Effective electron mass search among crystals of space group C222_1

Search among 15 crystals of space group C222_1 for an effective electron mass of 0.78 mₑ (tolerance 0.04 mₑ). Each candidate run separately, PBE in VASP. From earlier calculations, band gap is already available for each candidate:

```
candidate    band gap (eV)
AlGa2AsPN            0.698
AlGaBAs3             1.122
TiO2                 3.260
GaIn2P3              0.721
Sc3TaO7              3.424
SnSiO4               2.936
AlGa2In2N5           0.675
AlInBAs2P            0.496
Ti3Pt3SiGe2          0.877
ZrSiO4               4.751
Li2CdGeO4            2.452
Si3GeC2              0.331
SiPbO4               1.398
Zn2CdTe3             0.849
SnO2                 2.036
```

Earlier results for crystals of space group C222_1 show that a larger band gap mostly goes with a larger effective electron mass. This guides the choice of candidates here.

1. First candidate: Ti3Pt3SiGe2. Effective electron mass: 0.56 mₑ.
2. Below target, so larger band gap next: SiPbO4, band gap 1.398 eV, gives 0.80 mₑ.

This crystal fits. No further candidates checked.